Search over 12 crystals of space group P-43m that contain antimony for a heat capacity at 300 K of 24.7 J/(K·mol of atoms), within 0.1 J/(K·mol of atoms). One PBEsol calculation per candidate, run in VASP. Each candidate's mean nearest-neighbour distance is already known from earlier calculations, as listed below.

```json
[
  {"candidate": "Sc4NiPd3Sb4", "mean nearest-neighbour distance (Å)": 2.663},
  {"candidate": "Mg4Ag3AuSb4", "mean nearest-neighbour distance (Å)": 2.775},
  {"candidate": "Lu3YPt4Sb4", "mean nearest-neighbour distance (Å)": 2.794},
  {"candidate": "Al4Sb3As", "mean nearest-neighbour distance (Å)": 2.567},
  {"candidate": "In4SbAs3", "mean nearest-neighbour distance (Å)": 2.672},
  {"candidate": "Mg4Ag4Bi3Sb", "mean nearest-neighbour distance (Å)": 2.834},
  {"candidate": "AlGa3Sb4", "mean nearest-neighbour distance (Å)": 2.651},
  {"candidate": "Nb3VFe4Sb4", "mean nearest-neighbour distance (Å)": 2.525},
  {"candidate": "Ga4SbP3", "mean nearest-neighbour distance (Å)": 2.411},
  {"candidate": "Nb4Fe4Sb3As", "mean nearest-neighbour distance (Å)": 2.510},
  {"candidate": "Mg4AgAu3Sb4", "mean nearest-neighbour distance (Å)": 2.775},
  {"candidate": "Ga4SbAs3", "mean nearest-neighbour distance (Å)": 2.489}
]
```

Earlier results for crystals of space group P-43m that contain antimony show that those with a larger mean nearest-neighbour distance mostly have a higher heat capacity at 300 K. This guides the choice of the next candidate.

The first candidate is Mg4Ag4Bi3Sb. Its heat capacity at 300 K comes out as 25.0 J/(K·mol of atoms).

To bring the value down, Mg4Ag3AuSb4 is chosen for its smaller mean nearest-neighbour distance (2.775 Å). Result: 24.7 J/(K·mol of atoms).

The result is close enough to 24.7 J/(K·mol of atoms), and the search ends with this crystal.